This memo tracks a search through 14 germanium-doped crystals for a change in volume per atom of 1.3 %, within 0.1 %. Each candidate is run separately with PBEsol in the unnamed code. Here is the distance to the site's neighbours of each candidate, taken from earlier calculations:

\begin{tabular}{lrrr}
\hline
candidate & crystal structure & defect & mean distance to neighbours (Å) \\
\hline
Al2Ru & I4/mmm & Ge-doped, cell of 48 atoms & 2.80 \\
Cu & fcc & Ge-doped, cell of 27 atoms & 2.55 \\
GaInSb2 & R3m & Ge-doped, cell of 32 atoms & 2.71 \\
B & R-3m & Ge-doped, cell of 48 atoms & 2.01 \\
V2GaC & P6\_3/mmc & Ge-doped, cell of 32 atoms & 2.78 \\
Pd & fcc & Ge-doped, cell of 27 atoms & 2.72 \\
Ga7InP8 & I-4m2 & Ge-doped, cell of 32 atoms & 2.43 \\
AlGaInSb3 & Cm & Ge-doped, cell of 36 atoms & 2.54 \\
TaNb3Al12 & P2/m & Ge-doped, cell of 32 atoms & 2.82 \\
MoN & P6\_3/mmc & Ge-doped, cell of 32 atoms & 2.31 \\
AlSb & zinc blende & Ge-doped, cell of 54 atoms & 2.71 \\
Au & fcc & Ge-doped, cell of 27 atoms & 2.88 \\
Sc2AlGaN4 & I-4 & Ge-doped, cell of 32 atoms & 1.89 \\
Ga2In5As7 & R3m & Ge-doped, cell of 42 atoms & 2.56 \\
\hline
\end{tabular}

Among germanium-doped crystals, those with a larger distance to the site's neighbours mostly have a smaller change in volume per atom, judging by earlier results. That shapes which candidate we try.

We start with Ge-doped Ga2In5As7. Its change in volume per atom is 0.5 %.

That is too low, so we move to a crystal with a smaller distance to the site's neighbours: Ge-doped MoN, at 2.31 Å. It gives 1.3 %.

This crystal fits the requirement, which wraps up the search after two runs.